This entry documents a search for the strain along [111] under uniaxial stress at which AlCo4SiO8 (F-43m) attains a transverse strain of −0.733 % (tolerance 0.080 %), using PET-OMat-S in UPET 0.3.1. Calculations are available only at the following settings: -2.4, -1.2, +1.2 and +2.4 %.

The search begins at −1.2 %, where the result is 0.362 %.

As a crystal that is stretched in one direction usually shrinks across it, and the value obtained so far was too high, the search continued with +1.2 %. The result was −0.369 %.

From the last two points, a linear estimate puts the target at roughly +2.4 %. The nearest setting is +2.4 %, where the result is −0.727 %.

The search therefore ends, having required three runs in total.